Which of 11 crystals of space group P-6m2 has a transverse speed of sound of 2.055 km/s, within 0.080 km/s? We calculate the transverse speed of sound for one candidate at a time, with PET-OMAD-S in UPET 0.3.1.

From earlier calculations we already know the mean nearest-neighbour distance for each candidate:

```
candidate	mean nearest-neighbour distance (Å)
Cs2GeCS	2.67
LiMg7	3.13
NiPtRu2	2.57
HfAlWC	2.34
NbW2CN2	2.18
Zr3HfN4	2.26
TiNb2N3	2.18
BaAgAs	2.90
Ta3MoN4	2.20
Ru6WMo	2.67
HfNbV2N4	2.10
```

In earlier results for crystals of space group P-6m2, the transverse speed of sound mostly falls as the mean nearest-neighbour distance rises, so a larger mean nearest-neighbour distance points to a lower transverse speed of sound. This guides our choice. The first candidate is Zr3HfN4, with a transverse speed of sound of 4.022 km/s. Since the value is too high, the next candidate has a larger mean nearest-neighbour distance: BaAgAs with 2.90 Å, giving 2.018 km/s. That matches 2.055 km/s closely enough, and we have found our crystal.